**Screening crystals that contain aluminium for a crystal with a given formation energy**

Which of 11 crystals that contain aluminium has a formation energy of -0.92 eV/atom, within 0.07 eV/atom? We answer this by calculating candidates one by one with LDA in CP2K.

Earlier calculations provide the mean nearest-neighbour distance of each candidate, and we list these values here.

<table>
<tr><th>candidate</th><th>structure</th><th>mean nearest-neighbour distance (Å)</th></tr>
<tr><td>Sc2AlN3</td><td>I-4m2</td><td>1.9931</td></tr>
<tr><td>Al2GaB3As6</td><td>P3m1</td><td>2.1772</td></tr>
<tr><td>AlGa2N3</td><td>P3m1</td><td>1.9041</td></tr>
<tr><td>Al4AsP3</td><td>Pm</td><td>2.3218</td></tr>
<tr><td>ZnAlGaSiAs4</td><td>I-4</td><td>2.3830</td></tr>
<tr><td>Al4Ga4P7N</td><td>Cm</td><td>2.2354</td></tr>
<tr><td>AlGa2Cu3O6</td><td>C2/m</td><td>1.8679</td></tr>
<tr><td>ScAlIn2O6</td><td>P-6m2</td><td>1.9852</td></tr>
<tr><td>AlB2Sb3</td><td>P-6m2</td><td>2.2238</td></tr>
<tr><td>Sc2Al2GaSb5</td><td>Imm2</td><td>2.6672</td></tr>
<tr><td>Al2PN</td><td>Pmn2_1</td><td>2.0000</td></tr>
</table>

Earlier results help here. Among crystals that contain aluminium, those whose mean nearest-neighbour distance is larger mostly have a formation energy that is higher, and this guides the choice. For Sc2Al2GaSb5, the first candidate, the result is -0.26 eV/atom. The result is too high. Following the rule of thumb, we pick ZnAlGaSiAs4, which has a smaller mean nearest-neighbour distance of 2.3830 Å, and obtain -0.29 eV/atom. The value lies above the target, so the next candidate should have a smaller mean nearest-neighbour distance. We choose AlB2Sb3 (2.2238 Å) and obtain 0.54 eV/atom. Against expectation, AlB2Sb3 moved away from the target, a reminder that the mean nearest-neighbour distance is only a rough guide. Being above the target, this points to a smaller mean nearest-neighbour distance, so we try AlGa2Cu3O6 at 1.8679 Å. It yields -1.80 eV/atom. From a linear estimate based on the last two candidates, a mean nearest-neighbour distance of about 2.0017 Å should meet the target. The nearest remaining crystal is Al2PN, with 2.0000 Å, and its result is -0.94 eV/atom. This is the crystal we wanted, and the search ended after five runs.